Our question is at what biaxial strain in the (001) plane the volume per atom of Zr2Hf3N5 (C2/m) reaches 12.532 Å³, allowing a tolerance of 0.030 Å³. To answer it, we run calculations with SevenNet-l3i5 in SevenNet. Only 0, +1.5, +3 and +4.5 % are available as settings for the runs, and any answer must be chosen from among them.

A first run at 0 % gives us 11.894 Å³. Since the result so far is too low and since stretching a crystal usually gives it more volume, the sensible next step is +3 %. Running it gives 12.319 Å³. If we draw a straight line through the two most recent results, it meets the target near +4.5 %. We therefore run at +4.5 %, the closest available setting, and get 12.547 Å³. The result lies within the tolerance, which means the search is finished. Reaching 12.532 Å³ took three runs.